# Finding the strain along [0001] under uniaxial stress that gives Ti9Nb (P-6m2) a target density

The density of Ti9Nb (P-6m2) depends on the strain along [0001] under uniaxial stress. Which strain along [0001] under uniaxial stress gives 4.942 g/cm³, within 0.008 g/cm³? PET-MAD-S 1.6 calculations in UPET are used to find out. Runs are available only at -3, -1.5, 0, +1.5 and +3 %.

Starting at +3 % gives 4.869 g/cm³. So far the value is too low. The search moves to +1.5 % because stretching a crystal usually lowers its density. Result: 4.904 g/cm³.

A straight line through the last two runs reaches the target at about −0.1 %. The nearest setting available is 0 %. It gives 4.943 g/cm³. This is within the tolerance. The search ends.

The runs above are collected in the following table, oldest first.

\begin{tabular}{lr}
\hline
strain (\%) & density (g/cm³) \\
\hline
3 & 4.869 \\
1.5 & 4.904 \\
0 & 4.943 \\
\hline
\end{tabular}